Problem: find the share of Sr replaced by Ba for which the density of SrO (rock salt) equals 5.33 g/cm³ within a tolerance of 0.05 g/cm³. Calculations use PBEsol in Quantum ESPRESSO. Consider only 0, 25, 50, 75 and 100 %, since runs at any other setting are not possible here.

At 100 %, the calculation yields 6.08 g/cm³.
At the outermost setting the value is too high. The remaining candidates all lie on one side, and the next is 50 %. This run gives 5.60 g/cm³.
The line through the two most recent results meets the target at roughly 22 %. Rounded to an available setting, this is 25 %, giving 5.36 g/cm³.
This lies within the tolerance, and the search ends.